Among 15 films with (11-20) faces, we seek one whose electron affinity is 3.39 eV within 0.10 eV, calculating candidates one by one with PBE in VASP.

Earlier calculations give the band gap of each candidate, listed in the table below.

| candidate | crystal structure | film | band gap (eV) |
|---|---|---|---|
| YScAlN3(11-20) | P3m1 | 4.8 Å | 0.67 |
| In5As4P(11-20) | R3m | 4.3 Å | 1.57 |
| SrMg2N2(11-20) | P-3m1 | 7.3 Å | 0.65 |
| Mg4SiGe(11-20) | R-3m | 4.5 Å | 0.42 |
| GaAs(11-20) | wurtzite | 6.1 Å | 0.90 |
| Sr2SO(11-20) | R-3m | 7.9 Å | 2.23 |
| NaCoO2(11-20) | R-3m | 5.9 Å | 0.00 |
| Al2Ga3As3P2(11-20) | R3m | 6.0 Å | 0.41 |
| In5As2P3(11-20) | R3m | 8.6 Å | 1.03 |
| YScO3(11-20) | P3m1 | 5.3 Å | 2.72 |
| Si3Sn(11-20) | P3m1 | 6.1 Å, H-capped | 1.98 |
| SrCuP(11-20) | P6_3/mmc | 8.3 Å | 0.64 |
| Ge4SnTe4S(11-20) | R3m | 6.3 Å | 0.67 |
| NaYO2(11-20) | R-3m | 5.1 Å | 1.87 |
| In2SbP(11-20) | P3m1 | 17.8 Å | 0.22 |

Among films with (11-20) faces, a larger band gap mostly goes with a smaller electron affinity, according to earlier results. The search uses this trend to pick the next candidate.

First, Si3Sn(11-20) is calculated, giving an electron affinity of 3.15 eV. A value that is too low calls for a smaller band gap, so NaYO2(11-20), whose band gap is 1.87 eV, is calculated next, giving 1.96 eV. Contrary to the rule of thumb, NaYO2(11-20) takes the value further from the target, which shows that the band gap alone does not decide it. The search goes on. Since the result falls short of the target, the next choice is YScAlN3(11-20), whose band gap of 0.67 eV is smaller. It yields 2.79 eV. With the result below the target, the search moves to a smaller band gap and takes In2SbP(11-20) (0.22 eV), which gives 4.31 eV. Following a straight line through the two latest results, the target lies at a band gap near 0.49 eV, so Mg4SiGe(11-20) (0.42 eV), the nearest remaining candidate, is tried and gives 3.35 eV. The search therefore ends here, with this crystal as the one sought.